For Ag2O (Pn-3m) I look for the share of O replaced by S that brings the density to 7.21 g/cm³, give or take 0.10 g/cm³, using LDA in SIESTA 5.4.2. I can only run the calculations at 0, 25, 50, 75 and 100 %.

I start at 100 %, which gives 5.56 g/cm³. My first run was at one end of the range of settings, and its value came out too low. That leaves only settings on one side, so I ran 75 % next. It gives 5.96 g/cm³. Closer, but not there yet. I go on to 50 %, which gives 6.53 g/cm³.

Taking the last two points as a straight line puts the target at roughly 20 %, so I go to 25 %, the nearest setting. It gives 6.98 g/cm³. That moved the right way but not far enough, so I go further, to 0 %. It gives 7.60 g/cm³. No setting reaches 7.21 g/cm³ within the tolerance. The neighbouring settings 0 % and 25 % give results on either side of it, but neither is close enough. The closest is 25 %, at 6.98 g/cm³. A straight line between the two results reaches 7.21 g/cm³ at about 16 %.